**Selecting from crystals of space group Cm that contain phosphorus by mean nearest-neighbour distance**

Calculations with PET-MAD-S 1.6 in UPET 0.3.1 are run on 11 crystals of space group Cm that contain phosphorus in turn. The aim is a mean nearest-neighbour distance of 1.993 Å. The tolerance is 0.020 Å. Each candidate's mean atomic mass is available before the search starts. The values are as follows.

| candidate | mean atomic mass (u) |
|---|---|
| In5As2P3 | 82 |
| Nb6AsP5 | 66 |
| Al2PN | 25 |
| Al5SbAs3P | 51 |
| AlIn4SbAs5P | 84 |
| B2AsP | 32 |
| AlGa2AsP2 | 51 |
| AlGaIn2P4 | 56 |
| GaIn2As2P | 80 |
| AlGa3P2N2 | 41 |
| Ag10P2S8I3Cl | 76 |

For crystals of space group Cm that contain phosphorus, earlier results show a trend. Where the mean atomic mass is higher, the mean nearest-neighbour distance is mostly larger. The choice of candidates follows this trend.

The search begins with AlGa3P2N2, which gives a mean nearest-neighbour distance of 2.047 Å. The value is too high. B2AsP is calculated next, because its mean atomic mass of 32 u is lower. The result is 1.993 Å. The sought crystal has been found. No further candidates are checked.